# Picking out one of the crystals that contain hafnium by its formation energy

Using VASP with PBEsol, I went through 13 crystals that contain hafnium one at a time to find one with a formation energy of -1.27 eV/atom, within 0.08 eV/atom. Here is the mean nearest-neighbour distance for each candidate, taken from earlier calculations.

```
candidate     structure  mean nearest-neighbour distance (Å)
HfTiGe2O8          C2/m                               1.9261
KLaHfFeO6         F-43m                               2.0584
HfTiC2           P4/nmm                               2.1597
Hf3Nb4C3N4           Cm                               2.2030
Zr2HfTiO8            Cm                               2.0023
HfTi2TaN4          Pmm2                               2.1480
HfTiO4             Cmmm                               1.9818
ZrHfS4               Pc                               2.5074
ZrHf2TiNb2N6         C2                               2.1740
HfGeO4           P4/mmm                               2.1154
Zr3HfNbC3N2        Imm2                               2.2551
Zr3HfTi2N6        P-3m1                               2.1946
Hf4CN3             R-3m                               2.2505
```

Among crystals that contain hafnium, a larger mean nearest-neighbour distance has mostly gone with a higher formation energy in earlier results, so the search uses that as a guide.

The first run is for HfTiGe2O8: -2.55 eV/atom.

That's too low, so next is a crystal with a larger mean nearest-neighbour distance: ZrHf2TiNb2N6, at 2.1740 Å. It gives -1.73 eV/atom.

A linear estimate from the two most recent results suggests a mean nearest-neighbour distance of approximately 2.3131 Å. The nearest remaining candidate is Zr3HfNbC3N2, with 2.2551 Å, which yields -1.31 eV/atom.

This crystal fits the target of -1.27 eV/atom. The search ends here.